Which strain along [0001] under uniaxial stress gives Co3Ge2 (P-6m2) a maximum atomic spin moment of 0.587 μB, within 0.005 μB, is the question here, and calculations with LDA in GPAW settle it. We take the geometries from an earlier relaxation with PBEsol. We restrict the runs to -1.5, -0.75, 0, +0.75 and +1.5 %, and no intermediate settings are computed.

A first run at 0 % returns 0.611 μB. We need a second point to find the direction, as the result is too high. At -0.75 %, the calculation yields 0.634 μB. A straight line through the last two runs reaches the target at about +0.78 %. The nearest available setting is +0.75 %, and it gives 0.588 μB. This is within the tolerance of the target value, so the search ends.